### Screening crystals that contain sulfur for a target refractive index

The workflow calculates the refractive index of 9 crystals that contain sulfur, one at a time. It stops when a result lies within 0.030 of 2.583. The calculations use SG4 in VASP. The calculations start from structures that had already been relaxed with r2SCAN.

Earlier calculations provide the starting data. The table lists the band gap for each candidate.

```json
[
  {"candidate": "Mg3ZnSe2S2", "structure": "C2", "band gap (eV)": 2.45},
  {"candidate": "Li3TaSe3S", "structure": "R3m", "band gap (eV)": 2.75},
  {"candidate": "Mg2SeS", "structure": "I-42d", "band gap (eV)": 2.78},
  {"candidate": "NaLi2TaSe3S", "structure": "Cm", "band gap (eV)": 2.73},
  {"candidate": "MgZnSeS", "structure": "Cc", "band gap (eV)": 2.18},
  {"candidate": "MgZn3Se2S2", "structure": "C2", "band gap (eV)": 1.86},
  {"candidate": "Zn2SeS", "structure": "I-42d", "band gap (eV)": 1.59},
  {"candidate": "Na3TaSe3S", "structure": "R3m", "band gap (eV)": 2.84},
  {"candidate": "Na2LiTaSe3S", "structure": "Cm", "band gap (eV)": 2.77}
]
```

Among crystals that contain sulfur, a larger band gap mostly goes with a lower refractive index. The search uses this to choose the next candidate. Candidate one is Na3TaSe3S. It yields 1.563. The result lies below the target. The search moves to a smaller band gap. The next candidate is MgZn3Se2S2, with 1.86 eV. It yields 2.458. The linear estimate through the last two points is a band gap of about 1.72 eV. No remaining candidate matches it exactly. Zn2SeS is nearest, at 1.59 eV, and gives 2.587. This is the crystal the search was looking for. It was found after three runs.